The task is to find the share of In replaced by Ga at which LiLaIn6 (P4/mmm) has a lattice parameter a of 4.382 Å, give or take 0.020 Å. We use PBEsol in the unnamed code and try one setting after another. Only 0, 8.3, 50, 83.3 and 100 % are available as settings for the runs, and any answer must be chosen from among them.

A first run at 83.3 % gives us 4.322 Å. The value falls short of the target, but we need a second point to see the trend. At 100 % we obtain 4.292 Å.

If we draw a straight line through the two most recent results, it meets the target near 49.9 %. We therefore run at 50 %, the closest available setting, and get 4.379 Å. The result lies within the tolerance, which means the search is finished. Reaching 4.382 Å took three runs.